My aim in this section is to find the strain along [1-100] under uniaxial stress at which Ge3N4 (P6_3/m) attains a minimum direct gap of 1.957 eV, to within 0.007 eV. The calculations were done with PBEsol, using VASP. The available data are limited to the settings 0, +0.75, +1.5 and +2.25 %.

The first run, at +1.5 %, gives 2.015 eV. Being above the target, this result calls for a second run to establish the direction. At +0.75 % I obtain 2.065 eV. The straight line through the previous two results meets the target near +2.37 %. I chose +2.25 % as the closest setting and obtained 1.960 eV. This meets the target of 1.957 eV within the tolerance, which concludes the search.

All of the runs discussed so far appear in the table that follows, in the order in which I performed them.

| strain (%) | minimum direct gap (eV) |
|---|---|
| 1.5 | 2.015 |
| 0.75 | 2.065 |
| 2.25 | 1.960 |